Finding the biaxial strain in the (001) plane that gives TaWMo2P4 (Pmm2) a set mean nearest-neighbour distance

The task: find the biaxial strain in the (001) plane that gives TaWMo2P4 (Pmm2) a mean nearest-neighbour distance of 2.456 Å, within 0.002 Å. We calculate with PET-OMat-S in UPET. We can run the calculation only at -1.6, -0.8, 0, +0.8 and +1.6 %.

At 0 % the calculation gives 2.475 Å.

Our current result is too high. Because stretching a crystal usually moves its atoms apart, we choose -0.8 % next. That run gives 2.466 Å.

The linear estimate from the last two runs is about -1.69 %. The nearest setting we can use is -1.6 %. The result is 2.457 Å.

The result is within the tolerance, so no further run is needed.